Goal: find the strain along [010] under uniaxial stress at which CaLaPd4Ge4 (C2/m) has a volume per atom of 19.70 Å³ (±0.02 Å³). All runs used PET-OMat-S in UPET 0.3.1. Runs are only available at -1.5, 0, +1.5 and +3 %.

Starting at 0 %: 19.60 Å³.
Since stretching a crystal usually gives it more volume and the value so far is too low, +1.5 % is the next setting to try. It gives 19.71 Å³.
That is close enough, so the search stops after two runs.
An interpolation between the runs puts exactly 19.70 Å³ at about +1.36 %.